### Searching films that contain thallium for a target ionisation energy

The aim is to find, among 11 films that contain thallium, one with an ionisation energy of 5.906 eV (tolerance 0.040 eV). Each candidate is calculated in turn with r2SCAN in VASP. All crystal structures had been relaxed with PBEsol before these calculations. The band gap of each candidate is known from earlier calculations and listed below.

| candidate | crystal structure | film | band gap (eV) |
|---|---|---|---|
| TiTl2F6(11-20) | P-3m1 | 11.8 Å | 3.936 |
| CsK3Tl2Br6(11-20) | – | 7 Å, Tl at the surface | 3.826 |
| InTlSe2(101) | I4/mcm | 10.4 Å | 1.556 |
| AlTlSeS(11-20) | R3m | 7.3 Å | 1.509 |
| TlBiTeSe(11-20) | R3m | 4.4 Å | 1.464 |
| Tl3IBr2(11-20) | P-6m2 | 9.1 Å | 2.771 |
| InTlS2(11-20) | R-3m | 7.7 Å | 1.323 |
| KMg3Tl2Bi3(100) | – | 7 Å, Tl at the surface | 0.467 |
| CsTlICl(110) | P4mm | 17.1 Å | 3.113 |
| In3Tl2I5(001) | – | 12 Å, Tl at the surface | 1.792 |
| Tl2BrCl(11-20) | R-3m | 9.1 Å | 3.322 |

Following earlier results for films that contain thallium, in which a larger band gap mostly came with a higher ionisation energy, the choice is made accordingly.

First up is AlTlSeS(11-20): 5.729 eV.

Below the target, hence In3Tl2I5(001) next, whose band gap of 1.792 eV is larger. Result: 5.075 eV.

The result for In3Tl2I5(001) went against the expected trend, so factors besides the band gap matter. The search goes on. Since the value is too low, we pick Tl3IBr2(11-20) with its larger band gap (2.771 eV) and obtain 5.319 eV.

Since the value is too low, we pick Tl2BrCl(11-20) with its larger band gap (3.322 eV) and obtain 5.726 eV.

A straight line through the last two results puts the target at a band gap of about 3.566 eV. Closest among those left is CsK3Tl2Br6(11-20) (3.826 eV), which gives 5.923 eV.

That matches 5.906 eV within tolerance, and this crystal is the one looked for, found after five runs.